This search covered 10 crystals that contain titanium and sought a maximum zone-centre phonon frequency without LO shift of 479.7 cm⁻¹, within 20.0 cm⁻¹. Each candidate was calculated individually with PET-OMAD-S using UPET 0.3.1.

The following table lists the candidates together with their mean nearest-neighbour distance, taken from earlier calculations.

| candidate | structure | mean nearest-neighbour distance (Å) |
|---|---|---|
| TiPbN2 | P4/nmm | 2.042 |
| TiAlAgIr | F-43m | 2.686 |
| TiVW2S8 | Cmm2 | 2.324 |
| TiTaRe2 | Pmmm | 2.677 |
| TiTaC2 | R-3m | 2.177 |
| TiCdAs2 | R3m | 2.475 |
| Ti2NiMo | Heusler | 2.633 |
| Ti2CuAg | P4/mmm | 2.678 |
| Ti2TaSi6 | C222 | 2.540 |
| Ti2VPd3Ge3 | Amm2 | 2.523 |

Previous results on crystals that contain titanium showed the mean nearest-neighbour distance and the maximum zone-centre phonon frequency without LO shift mostly moving in opposite directions, those with a larger mean nearest-neighbour distance having a lower maximum zone-centre phonon frequency without LO shift. This guided the search.

The search started with TiPbN2 and obtained 673.5 cm⁻¹. The value lay above the target, and the search moved to a larger mean nearest-neighbour distance. The candidate TiVW2S8, with a mean nearest-neighbour distance of 2.324 Å, gave 472.1 cm⁻¹. The search among crystals ended here, as this candidate matched the target within the tolerance.